Density of HfTi3Si4 (Pm) as a function of biaxial strain in the (001) plane

Search over biaxial strain in the (001) plane for HfTi3Si4 (Pm). Target density: 6.02 g/cm³ ± 0.01 g/cm³. Method PBEsol, program GPAW. Runs are possible only at -2, -1, 0, +1 and +2 %.

At 0 % the result is 5.95 g/cm³.

As stretching a crystal usually lowers its density, a value that is too low calls for a step toward −2 %. That run gives 6.08 g/cm³.

The last two runs put the target at about −1.1 % on a straight line. The closest setting, −1 %, gives 6.02 g/cm³.

That meets the target of 6.02 g/cm³ within tolerance. Search closed after three runs.